We determine the biaxial strain in the (0001) plane at which the volume per atom of Ni4Si3Ge (R3) reaches 11.919 Å³ within 0.010 Å³, using PBE calculations in VASP. Calculations are available only at the following settings: -1, -0.5, 0, +0.5 and +1 %.

At 0 %, the initial calculation yields 11.979 Å³. The current value is too high. Since stretching a crystal usually gives it more volume, the next run uses -0.5 % and gives 11.924 Å³. As this is within tolerance of the target value, no further runs are needed.